We want to find the biaxial strain in the (001) plane at which MnN (I4/mmm) has a maximum atomic spin moment of 2.778 μB, give or take 0.007 μB. To find it, we run PBEsol calculations in the unnamed code. The available settings are limited to -1, 0, +1 and +2 %.

Starting at -1 %, the result is 2.719 μB. The first run already used a setting at one end of the range, and its result came out too low. That leaves only the settings on one side, so the next run uses +1 %, which gives 2.793 μB. The results at -1 % and +1 % enclose the target, so 0 % comes next. It yields 2.758 μB. The target of 2.778 μB sits between the results for 0 % and +1 %, two neighbouring settings, but neither comes within the tolerance. The search therefore ends with no setting found. The closer result belongs to +1 % at 2.793 μB, and a straight line between the two gives about +0.6 % as the point where the target would be met.